The aim here is to find the strain along [001] under uniaxial stress that gives Fe2CoNi5 (Pmmm) a density of 8.794 g/cm³, within 0.004 g/cm³. All runs use PET-OMat-S, in UPET. The calculations cover only the settings -2.4, -1.2, 0, +1.2 and +2.4 %.

The first run, at +1.2 %, gives 8.729 g/cm³.
The next run uses 0 % and gives 8.758 g/cm³. This choice follows from the last result, which was too low, and from the fact that stretching a crystal usually lowers its density.
A linear estimate from the last two runs puts the target near -1.5 %. The closest available setting is -1.2 %, which gives 8.782 g/cm³.
This is closer, but still short of the target. The next run goes on to -2.4 %. It gives 8.804 g/cm³.
No setting meets the target of 8.794 g/cm³. It lies between the results for -2.4 % and -1.2 %, which are neighbours. Both miss the tolerance. The nearest result is 8.804 g/cm³, from -2.4 %. Linear interpolation puts the target at about -1.9 %.